Which of 8 crystals that contain bromine has a minimum direct gap of 2.36 eV, within 0.10 eV? To answer this, LDA calculations are run in PySCF on one candidate after another. The crystal structures used here had been relaxed beforehand with r2SCAN+D3(BJ).

For all candidates the mean atomic mass is available in advance, as shown below.

```
candidate  structure  mean atomic mass (u)
PbBr4          P-43m                   105
HfBr4          P-43m                   100
HgBr2         Cmc2_1                   120
Ag2IBr        P6_3mc                   106
GeBr4          P-43m                    78
IrBr3           C2/m                   108
SiBr4          P-43m                    70
SnBr4         P2_1/c                    88
```

Earlier results for crystals that contain bromine indicate that a higher mean atomic mass mostly goes together with a smaller minimum direct gap. The choice of candidates was based on this.

As a starting point, Ag2IBr is calculated, giving a minimum direct gap of 0.89 eV. With the result too low, GeBr4 is chosen next for its lower mean atomic mass of 78 u. It gives 2.26 eV. With this result the search is complete: this crystal is the one that was looked for, and it took two runs to find it.